**Which of the crystals that contain niobium has the wanted longitudinal speed of sound**

Which of 12 crystals that contain niobium has a longitudinal speed of sound of 8.20 km/s, within 0.20 km/s? The longitudinal speed of sound is calculated with PBEsol in the unnamed code, one candidate at a time.

Before the search begins, the mean atomic mass is already available for every candidate, as shown below.

```
candidate           mean atomic mass (u)
Nb2F (Fmmm)                         68.3
Ti3NbC4 (Pm-3m)                     35.6
Ta2NbCN2 (Amm2)                     82.5
NbSi2 (P6_422)                      49.7
Ti2NbC2N (I4mm)                     37.8
BaNaNb2O6 (P4/mmm)                  44.2
ZrNbN2 (P4/nmm)                     53.0
TiNbSi4 (F222)                      42.2
Nb2CuRu (Cmmm)                      87.6
TiNb2N3 (P-6m2)                     45.9
NbB2 (P6/mmm)                       38.2
NbCo2Ru (P4/mmm)                    78.0
```

Within crystals that contain niobium, the longitudinal speed of sound has mostly been lower where the mean atomic mass is higher, according to earlier results. This rule, limited to crystals that contain niobium, steers the choice of candidates.

The search starts with Ti2NbC2N, which gives 9.62 km/s. The value is too high. A higher mean atomic mass should help, so ZrNbN2 (53.0 u) is next. Its result is 7.89 km/s. Joining the last two results by a straight line, the target falls at a mean atomic mass of roughly 50.3 u. Among those left, NbSi2 with 49.7 u is nearest, and its result is 8.21 km/s. The search ends with this crystal, after three runs.